**Finding the biaxial strain in the (0001) plane that gives Si5SnC6 (P3m1) a chosen minimum direct gap**

We look for the biaxial strain in the (0001) plane at which the minimum direct gap of Si5SnC6 (P3m1) reaches 2.297 eV within 0.020 eV, and answer this with TPSS calculations in VASP. For the structures, we rely on a prior relaxation with PBE. Only the settings -2.4, -1.6, -0.8 and 0 % are open to calculation.

A first calculation at 0 % gives 2.358 eV. A first result above the target at the outermost setting leaves only one direction open. The search therefore turns to -0.8 % and finds 2.302 eV. The result meets the target within the tolerance, and the search stops after two runs.